**Locating a crystal with a chosen formation energy among crystals that contain molybdenum**

Our target is a formation energy of -0.418 eV/atom, within 0.080 eV/atom, among 14 crystals that contain molybdenum. Candidates are calculated one at a time with r2SCAN in GPAW 26.7.0.

We start from the mean atomic mass, known in advance for all candidates:

```
candidate,mean atomic mass (u)
PtWMo2 (Amm2),142.71
CuMo (R-3m),79.75
CaMoO4 (I4_1/a),33.34
Ag5RhMo2 (Amm2),104.27
Ta2W4Mo (R-3m),170.46
CoRu4Mo3 (C2),93.88
VAlMoGe3 (Cm),65.29
MoO2 (Fd-3m),42.65
RuW3Mo2 (Amm2),140.75
TiV3Mo8 (P-4m2),80.69
Ta2MoCN2 (Amm2),82.98
V5MoN6 (P-6m2),36.23
AlMo (Cmme),61.47
W2MoN3 (P-6m2),84.28
```

In earlier results for crystals that contain molybdenum, candidates with a higher mean atomic mass mostly also had a higher formation energy, so we let the mean atomic mass steer the search.

The first candidate is Ag5RhMo2, with a formation energy of 0.571 eV/atom. This is too high, so we turn to a crystal with a lower mean atomic mass: AlMo, whose mean atomic mass is 61.47 u. It gives -0.016 eV/atom. Since the value is too high, the next candidate should have a lower mean atomic mass. We chose MoO2, with 42.65 u, and found -1.650 eV/atom. In short, the search comes up empty. Judging by the results so far and the rule we followed, the wanted crystal should have a mean atomic mass between 42.65 u and 61.47 u, but the candidates not yet computed all lie outside this range. The closest value we obtained was -0.016 eV/atom, for AlMo.